## Search over biaxial strain in the (10-10) plane for a target in-plane stress of GeO2 (P3_221)

Calculations with PET-OMat-S in UPET were used to find the biaxial strain in the (10-10) plane giving GeO2 (P3_221) an in-plane stress of -1.66 GPa, within 0.20 GPa. Only the settings -2, -1, +1 and +2 % were available for the runs.

At -1 %, the first run gave -0.84 GPa. Because more stretching needs more tensile stress and the value so far was too high, the setting -2 % was tried next. It gave -1.67 GPa. That met the target of -1.66 GPa within the tolerance, so the search stopped. Interpolation between the runs put the exact value of -1.66 GPa at about -1.99 %.